**Which of the crystals that contain rhenium has the desired formation energy?**

Among 14 crystals that contain rhenium, the search is for a crystal with a formation energy of -1.640 eV/atom, allowing 0.100 eV/atom. Each candidate's formation energy is computed in turn with PBE in CP2K.

Each candidate's mean nearest-neighbour distance is known from earlier work of this kind and is shown in the following table.

| candidate | mean nearest-neighbour distance (Å) |
|---|---|
| TiTaRe2 (P2/m) | 2.688 |
| BaReO3 (P6_3/mmc) | 2.199 |
| AlRe3 (Fm-3m) | 2.665 |
| Ba3ReH7 (P6_3/mmc) | 2.129 |
| ReMoC2S2 (P2/m) | 2.148 |
| NbRe2 (I4/mmm) | 2.739 |
| LuAlNiRe (F-43m) | 2.747 |
| CrRe2O9 (P4/mmm) | 1.841 |
| ReWMoO9 (P3m1) | 1.880 |
| CsGaRe2O6 (P4/mmm) | 2.004 |
| CrReW2O12 (I4/mmm) | 1.852 |
| Re2Pb (I4/mmm) | 2.712 |
| Ni4Re (I4/m) | 2.508 |
| TiTaRe2 (Pmmm) | 2.704 |

For crystals that contain rhenium, earlier work suggests a general tendency: where the mean nearest-neighbour distance is larger, the formation energy is mostly higher as well. The search makes use of this.

Beginning with ReMoC2S2, the formation energy is found to be 0.488 eV/atom. The last result lies above the target, which points to a crystal with a smaller mean nearest-neighbour distance. CrRe2O9, at 1.841 Å, produces -1.608 eV/atom. This crystal fulfils the requirement, and no further candidates need to be examined.